We seek a crystal among 8 crystals that contain arsenic with a maximum zone-centre phonon frequency without LO shift of 783 cm⁻¹, within 20 cm⁻¹. The maximum zone-centre phonon frequency without LO shift is computed for one candidate at a time. The calculations use PET-MAD-S 1.6 in UPET. The volume per atom of every candidate is known from earlier calculations. It is shown below.

```
candidate,structure,volume per atom (Å³)
Ga3InAs4,P-43m,24.209
Al4B2As5N,P3m1,18.475
BSi2As,I-42d,16.232
Sr2AsBr,R-3m,33.033
InBAsP,Pmm2,18.920
Ga4B2As3N3,Cm,14.898
AlGaIn2Bi2As2,Pmm2,30.086
AlIn3As3N,P3m1,23.416
```

We limit the rule to crystals that contain arsenic. For these, earlier results show that a larger volume per atom mostly means a lower maximum zone-centre phonon frequency without LO shift. The next candidate is chosen accordingly.

1. First candidate: InBAsP, with a maximum zone-centre phonon frequency without LO shift of 619 cm⁻¹.
2. The value falls short of the target. We pick a smaller volume per atom. Ga4B2As3N3 has 14.898 Å³ and yields 1672 cm⁻¹.
3. The linear estimate from the last two results is a volume per atom of about 18.294 Å³. The closest remaining candidate is Al4B2As5N, with 18.475 Å³. Its result is 784 cm⁻¹.

784 cm⁻¹ is close enough to 783 cm⁻¹. So Al4B2As5N is the answer, found after three runs.